The question is which of the 9 crystals that contain nickel reaches a formation energy of -0.532 eV/atom within 0.020 eV/atom. Each candidate gets its own calculation with PBEsol in Quantum ESPRESSO 7.5.

The mean nearest-neighbour distance of each candidate is known from earlier calculations. The table lists it.

| candidate | structure | mean nearest-neighbour distance (Å) |
|---|---|---|
| In2NiCu2Au | P3m1 | 2.6177 |
| HfCoNiSi2 | Cccm | 2.3456 |
| Al4NiPt2Rh | Cmmm | 2.5459 |
| TaMnAlNi | F-43m | 2.5624 |
| Al4Ni | I4/mmm | 2.6026 |
| NiPtSi | P6_3/mmc | 2.4195 |
| TiCo2NiSi2 | Pmc2_1 | 2.2858 |
| Zr2Ni | I4/mcm | 2.6761 |
| Al2NiAg | R-3m | 2.5475 |

In crystals that contain nickel, mean nearest-neighbour distance and formation energy mostly rise together, according to earlier results. So a larger mean nearest-neighbour distance points to a higher formation energy. This guides the choice.

The first calculation, for In2NiCu2Au, gives -0.064 eV/atom. The result lies above the target. Next is NiPtSi, with a smaller mean nearest-neighbour distance of 2.4195 Å. It gives -0.521 eV/atom. This is the crystal that was sought. The search ends.